Our goal is a band gap of 1.14 eV, within 0.07 eV, among 11 crystals of space group P6_3mc. We compute the band gap of one candidate after another with PBEsol in GPAW. The calculations start from crystal structures that PBE has already relaxed.

For each candidate, the table gives the known mean atomic mass.

| candidate | mean atomic mass (u) |
|---|---|
| Ba3GaPO7 | 52.06 |
| Cd2SeS | 83.96 |
| MnPbS3 | 71.66 |
| NbTlSi2 | 88.36 |
| ZnCdTe2 | 108.25 |
| HfC | 95.25 |
| CdHSeCl | 56.96 |
| Zn2SeS | 60.45 |
| MgZn2O3 | 33.84 |
| Hg2SeS | 128.05 |
| MgZnSe2 | 61.91 |

Earlier results for crystals of space group P6_3mc show that those with a higher mean atomic mass mostly have a smaller band gap. We use this to guide the choice.

1. We start with MnPbS3, whose band gap comes out at 0.00 eV.
2. Too low. A lower mean atomic mass should help, so we try Ba3GaPO7 (52.06 u) and get 3.27 eV.
3. The last two results, on a straight line, place the target at a mean atomic mass near 64.83 u. MgZnSe2 lies closest with 61.91 u and gives 1.43 eV.

The three runs do not produce a match. We expect the wanted crystal to have a mean atomic mass between 61.91 u and 71.66 u, based on the results so far and the guiding rule, yet no untried candidate falls between these values. The closest result remains 1.43 eV, for MgZnSe2.